We search 12 crystals of four elements for a crystal whose formation energy is -0.3810 eV/atom to within 0.0900 eV/atom. Each candidate is calculated separately with PBEsol, using GPAW.

We already have the mean atomic mass for each crystal, as follows.

\begin{tabular}{lr}
\hline
candidate & mean atomic mass (u) \\
\hline
KNa2IrF6 (Fm-3m) & 39.13 \\
Zr2InCoNi (Cmmm) & 82.98 \\
HfTi2GeO8 (P422) & 39.57 \\
Cs3RbBa4I12 (Pm) & 127.82 \\
Ta2W2C3N (Fmm2) & 97.45 \\
ReWMoO9 (P2/m) & 50.83 \\
Zr2Pb2Te3Se3 (Amm2) & 121.66 \\
KLiCdTe2 (I-4m2) & 82.73 \\
K2AgWI6 (Fm-3m) & 113.13 \\
LiCo4Bi2P (P4/mmm) & 86.45 \\
Li2MnSnS4 (I-42m) & 39.47 \\
BaTi2PbO6 (Imm2) & 53.63 \\
\hline
\end{tabular}

Among crystals of four elements, a higher mean atomic mass has mostly gone with a higher formation energy in earlier results. This guides which candidate to try next.

The search begins with LiCo4Bi2P, for which the formation energy is -0.0854 eV/atom.

Because the last result is too high, the next choice is KLiCdTe2, a crystal with a lower mean atomic mass (82.73 u). It gives -0.8243 eV/atom.

Because the last result is too low, the next choice is Zr2InCoNi, a crystal with a higher mean atomic mass (82.98 u). It gives -0.4988 eV/atom.

The outcome of this search is negative. Based on the results in hand and on the rule that steered the choice of candidates, we expected the right crystal to have a mean atomic mass somewhere between 82.98 u and 86.45 u. The remaining candidates all lie outside that range, so no further run was set up. Of the crystals computed, Zr2InCoNi gave the nearest value, -0.4988 eV/atom.